### A search over share of Zn replaced by Mg for a target lattice parameter a in ZnTe (zinc blende)

This protocol describes a search for the share of Zn replaced by Mg at which the lattice parameter a of ZnTe (zinc blende) equals 6.26 Å within 0.02 Å. All runs use PBEsol in VASP 6.6.1. For this question, only the settings 0, 25, 50, 75 and 100 % are open to us in the runs.

We start at 75 % and obtain 6.35 Å.

The result lies above the target. Since one run gives no direction, we probe at 50 % and get 6.26 Å. The target is reached within the tolerance after two runs, and the search is complete.